The target is a volume per atom of 10.909 Å³ for GeSnO4 (Cmmm), within 0.030 Å³. To find the strain along [010] under uniaxial stress that gives it, runs with PBEsol in VASP were made. Calculations can only be run at -3, -1.5, 0, +1.5 and +3 %.

The search begins at 0 %, which gives 10.794 Å³. So far the value is too low. Since stretching a crystal usually gives it more volume, the next setting lies on the side that corrects this, and +1.5 % gives 10.930 Å³. That is close enough to 10.909 Å³, so the search stops after two runs. For exactly 10.909 Å³, interpolation between the runs suggests a setting of about +1.27 %.